**Which biaxial strain in the (001) plane gives NaSrTa2O6 (Cmmm) the wanted strain normal to the plane**

To find the biaxial strain in the (001) plane at which the strain normal to the plane of NaSrTa2O6 (Cmmm) is -0.90 %, within 0.10 %, I ran a series of calculations with LAK in VASP. The settings open to us are -2, -1, +1 and +2 %, and no other values can be run.

The first run, at -2 %, gave 1.10 %.

The value so far was too high, and since a crystal that is stretched in a plane usually gets thinner across it, the next setting had to lie on the side that corrects this. I chose +1 %, which gave -0.51 %.

The last two runs, joined by a straight line, point to about +1.7 %. I ran the nearest setting available, +2 %, which came out at -0.97 %.

Since this lies within the tolerance, the search was complete after three runs.